Target: density of states near the Fermi level of FeGe (P6/mmm) equal to 0.93 states/eV per atom, tolerance 0.01 states/eV per atom. Variable: biaxial strain in the (0001) plane. Method: PBE. Program: Quantum ESPRESSO 7.5. Runs are available only at the following settings: 0, +1, +2 and +3 %.

First run: setting +1 %, result 0.85 states/eV per atom. Result too low. To establish the direction, the next run is at 0 %: 0.79 states/eV per atom. A straight line through the two most recent results crosses the target at approximately +2.3 %. Calculated at +2 %: 0.91 states/eV per atom.

The target has not yet been reached in the direction of the last step, so the setting is moved further, to +3 %. Result: 0.94 states/eV per atom. The search is terminated: the tolerance is satisfied after four runs. Interpolation between the runs gives exactly 0.93 states/eV per atom at about +2.67 %.